Sought is a crystal among 14 crystals of space group Imm2 that contain sulfur whose formation energy is -1.28 eV/atom (within 0.05 eV/atom). Candidates are calculated one after the other with PET-OMAD-S, using UPET.

The mean atomic mass is already known for each candidate and is listed below.

| candidate | mean atomic mass (u) |
|---|---|
| GeSb2Te2S2 | 90.8 |
| Cd3TeSeS | 96.0 |
| MgCd2S3 | 57.6 |
| Zn3Hg2SeS4 | 80.5 |
| BeCd2SeS2 | 62.8 |
| Ti2SeS | 51.7 |
| ZrHfSi2SeS | 72.8 |
| ZnCd4Se3S2 | 81.6 |
| Sc2GeSe2S2 | 54.9 |
| Zn3TeSeS | 72.5 |
| ZnCd4Se2S3 | 76.9 |
| Sn2Pb6Se7S | 129.1 |
| Cd2HgS3 | 86.9 |
| Hg3TeSeS | 140.1 |

The candidates were chosen with the help of a trend seen in earlier results for crystals of space group Imm2 that contain sulfur: where the mean atomic mass is higher, the formation energy is mostly higher as well. A first calculation for ZrHfSi2SeS yields -1.21 eV/atom. The value lies above the target, and a candidate with a lower mean atomic mass is taken: BeCd2SeS2 (62.8 u), which gives -0.66 eV/atom. The rule of thumb is not followed by BeCd2SeS2, whose result lies further from the target. Other factors than the mean atomic mass must play a part, and the search is continued. Since the value is too high, a lower mean atomic mass is looked for. Ti2SeS (51.7 u) is chosen and gives -1.43 eV/atom. Following a straight line through the last two results, a mean atomic mass of about 53.9 u should fit. Sc2GeSe2S2, with 54.9 u, is the nearest remaining and gives -1.31 eV/atom. This crystal matches the target of -1.28 eV/atom within the tolerance and is taken as the result of the search.